The task is to find which of 10 crystals of the Cu3Au type that contain scandium comes to a volume per atom of 23.73 Å³, allowing 0.40 Å³. The candidates are calculated with LDA in VASP 6.6.1, one at a time.

The following table gives the mean atomic mass of all candidates, which is known beforehand.

```
candidate  mean atomic mass (u)
ScGa3                     63.53
Sc3Al                     40.46
LuSc3                     77.46
Sc3In                     62.42
ScPd3                     91.05
ScAl3                     31.48
Na3Sc                     28.48
ScIn3                     97.35
NaSc3                     39.46
ScIr3                    155.40
```

Earlier results for crystals of the Cu3Au type that contain scandium show that those with a higher mean atomic mass mostly have a lower value of the volume per atom. This was used to guide the choice of candidates. For the first candidate, Sc3Al, the calculated volume per atom is 20.12 Å³. The value is too low. The next choice is therefore Na3Sc, which has a lower mean atomic mass of 28.48 u, and its result is 28.86 Å³. The last two results give a straight line. The target lies at a mean atomic mass of about 35.51 u. Of the candidates left, NaSc3 is closest (39.46 u). It gives 23.75 Å³. With this value inside the tolerance, this crystal is the one that was looked for.